A target minimum direct gap among crystals that contain silicon

Which of 11 crystals that contain silicon has a minimum direct gap of 1.662 eV, within 0.200 eV? We calculate the minimum direct gap with PBEsol0 in PySCF 2.15.1, one candidate after another. For the structures, we rely on a prior relaxation with PBE.

For all candidates, the mean atomic mass is known in advance, as the following table shows.

| candidate | mean atomic mass (u) |
|---|---|
| Si2SnC3 (P3m1) | 35.15 |
| SiGe3 (P3m1) | 61.49 |
| SiPbC2 (P6_3mc) | 64.83 |
| SiSn (zinc blende) | 73.40 |
| SiC (zinc blende) | 20.05 |
| SiGe (zinc blende) | 50.36 |
| GeSiC2 (P6_3mc) | 31.18 |
| GeSiO3 (Amm2) | 29.74 |
| Si2Sn (P3m1) | 58.29 |
| Si2Ge (P3m1) | 42.93 |
| SiSnC2 (P6_3mc) | 42.70 |

For crystals that contain silicon, earlier results link a higher mean atomic mass to a mostly smaller minimum direct gap, and the search relies on this link.

We calculate GeSiO3 first and obtain 4.648 eV. To bring the result down, we take a crystal with a higher mean atomic mass, namely Si2Sn at 58.29 u. Its result is 1.124 eV. The last two results, joined by a straight line, point to a mean atomic mass of about 53.93 u. Among the candidates left, SiGe (zinc blende) with 50.36 u is nearest, and its result is 2.945 eV. After three runs, the search ends without a match. The results so far and the rule that guides the search place the wanted crystal at a mean atomic mass between 50.36 u and 58.29 u, yet none of the untried candidates falls in this range. The closest result is that of Si2Sn, at 1.124 eV.